At which biaxial strain in the (10-10) plane does the Fermi velocity of MoN (NiAs type) come to 6.38 ×10⁵ m/s, within a tolerance of 0.02 ×10⁵ m/s? Calculations with PBE, carried out in VASP, are used to answer this. Runs were possible at 0, +0.75, +1.5 and +2.25 % only, and the discussion below is confined to these settings.

A first run is made at +1.5 %, yielding 6.57 ×10⁵ m/s. The value lies above the target. To establish the direction of the dependence, the calculation is repeated at 0 %, where the result is 6.82 ×10⁵ m/s. From the last two runs, a linear estimate gives about +2.64 %. Of the available settings, +2.25 % lies closest, and it yields 6.38 ×10⁵ m/s. This lies within the tolerance, and the search therefore ends after three runs.

In summary, the complete sequence of runs is set out in the following table.

| strain (%) | mean Fermi velocity (×10⁵ m/s) |
|---|---|
| 1.5 | 6.57 |
| 0 | 6.82 |
| 2.25 | 6.38 |